# A search over crystals of space group P4/nmm for a chosen value of effective hole mass

To find an effective hole mass of 0.88 mₑ, within 0.04 mₑ, among 14 crystals of space group P4/nmm, we calculate the effective hole mass of single candidates in turn, with LDA in GPAW 26.7.0. For each candidate, the table lists the band gap from earlier calculations.

```
candidate  band gap (eV)
BaCuSeF            1.286
BaAgSF             1.415
BaClF              5.077
BaCuTeF            0.772
BaCuSF             1.438
BiIO               1.521
LiBeAs             0.928
BiClO              2.495
CsLiSe             2.147
SrAgTeF            1.329
NaMgSb             0.986
BiBrO              1.997
PbO                0.985
BaAgTeF            1.534
```

Among crystals of space group P4/nmm, a larger band gap has mostly gone together with a larger effective hole mass in earlier results, and this guides our choice.

We begin with BiIO, for which the calculation gives 0.58 mₑ. The value lies below the target. Moving to a larger band gap, we calculate CsLiSe, whose band gap is 2.147 eV, and get 0.89 mₑ. This value is within the tolerance, so this crystal is the one we wanted.